## Identifying a crystal with a target formation energy among crystals of space group P2/m that contain tellurium

Which of 8 crystals of space group P2/m that contain tellurium has a formation energy of -0.19 eV/atom, within 0.01 eV/atom? We calculated the formation energy with PBEsol in SIESTA 5.4.2, one candidate at a time. The volume per atom of each candidate, known from earlier calculations, is listed in the following table.

| candidate | volume per atom (Å³) |
|---|---|
| Cd6Te5Se | 26.427 |
| Pb6Te5Se | 33.018 |
| ScInTe2Se | 27.087 |
| NaSbTeSe | 28.703 |
| VPtTe4 | 25.163 |
| TaVTe4 | 25.101 |
| VMoTe4 | 24.351 |
| Sn6Te5Se | 30.832 |

Earlier results establish a tendency within crystals of space group P2/m that contain tellurium: those with a larger volume per atom mostly have a lower formation energy. The candidates were chosen with this in mind.

The calculation for TaVTe4, taken first, gives -0.31 eV/atom.

The value lies below the target. The next candidate, VMoTe4, has a smaller volume per atom of 24.351 Å³ and gives -0.19 eV/atom.

The result lies within the tolerance, and this crystal is therefore the one sought.